Tuning the density of B2PN (Amm2) by pressure

At which pressure does the density of B2PN (Amm2) reach 2.44 g/cm³, within 0.01 g/cm³? Calculations with PET-OMat-S+D3(BJ) in UPET 0.3.1 answer this. Calculations can be done at 0, 1, 2 and 3 GPa and at no other setting.

Starting at 0 GPa, the result is 2.29 g/cm³. It is known that pressure raises the density. With the current value too low, the search continues at 2 GPa, which yields 2.41 g/cm³.

The last change went the right way without reaching the target. Continuing to 3 GPa gives 2.45 g/cm³. With this value the target of 2.44 g/cm³ is met, and no further run is needed. Between the runs, an interpolation gives about 2.75 GPa as the setting for exactly 2.44 g/cm³.